Calculations with PET-MAD-S 1.6+D3(BJ) in UPET were used to find the biaxial strain in the (11-20) plane giving Ti2Pt2SiGe (R3m) a mean nearest-neighbour distance of 2.5071 Å, within 0.0020 Å. Only the settings -1, 0, +1 and +2 % were available for the runs.

The search began at 0 %, which gave 2.5252 Å.

With the value so far too high, the search moved to the side indicated by the physics, because stretching a crystal usually moves its atoms apart. The run at -1 % gave 2.5072 Å.

That met the target of 2.5071 Å within the tolerance, so the search stopped.